Finding the biaxial strain in the (001) plane at which HfO2 (rutile) has the desired static permittivity

The question is at which biaxial strain in the (001) plane the static permittivity of HfO2 (rutile) reaches 28.3, within 0.1. I answered it with PBE calculations in VASP 6.6.1. The set of possible settings is fixed: -2, -1, 0 and +1 %.

The first run is at -2 % and gives 27.1. The opening run was at the limit of the settings and gave too low a value. All other settings are therefore on the same side, and -1 % came next. It returned 27.4. That moved toward the target without reaching it, so the next run is at 0 %. It gives 28.3. That meets the target within the tolerance, and the search ends there.